# Selecting from crystals that contain zirconium by bulk modulus

Among 14 crystals that contain zirconium, one with a bulk modulus of 195.01 GPa (tolerance 7.00 GPa) is sought. The bulk modulus is calculated candidate by candidate using r2SCAN+D3(BJ) in the unnamed plane-wave code. Earlier calculations give the following volume per atom for the candidates:

```
candidate	structure	volume per atom (Å³)
Lu2Zr2O7	Fd-3m	12.670
ZrSe2	Pca2_1	22.955
ZrTeSe	P-3m1	28.139
ZrSe2	I4_1/amd	26.234
ZrHfTiGeO8	P2	12.428
ZrHf2PtS8	P-1	21.604
Zr3Se5S	Cm	25.105
ZrHf2Te2S4	C2/m	26.227
ZrSe2	CdI2 type	25.526
ZrTe2	Pa-3	30.090
Sc2Zr2O7	Fd-3m	11.960
ZrHf2TeSeS4	Cm	25.019
SrZrTeO2	P4/mmm	21.060
ZrGeO4	Cmmm	11.042
```

Earlier results for crystals that contain zirconium show that those with a larger volume per atom mostly have a lower bulk modulus, which guides the choice of candidate.

Zr3Se5S is tried first and gives 34.48 GPa.

The value is below the target. The next candidate has a smaller volume per atom: ZrGeO4, at 11.042 Å³, which gives 233.89 GPa.

A straight line through the last two results puts the target at a volume per atom of about 13.784 Å³. Of the candidates left, Lu2Zr2O7 comes nearest (12.670 Å³), and it gives 185.38 GPa.

The last two results, joined by a straight line, reach the target at a volume per atom of approximately 12.347 Å³. The next candidate is therefore ZrHfTiGeO8 (12.428 Å³), giving 196.43 GPa.

That matches the target of 195.01 GPa, and the search stops after four runs.